The aim is to set the pressure so that Sn3PbO4 (Cm) reaches a minimum direct gap of 1.460 eV, to within 0.006 eV. Calculations with rev-vdW-DF2 in VASP 6.6.1 are used for this. The available settings are 0, 0.5, 1 and 2 GPa. No others can be run.

A first calculation at 0 GPa gives 1.521 eV. The first setting was the outermost one available. Its value was too high. So the remaining choices all lie on one side. We try 0.5 GPa next and obtain 1.486 eV. From the last two runs, a linear estimate gives roughly 0.87 GPa. The closest setting we can use is 1 GPa. There the value is 1.459 eV. This meets the target of 1.460 eV. We stop here.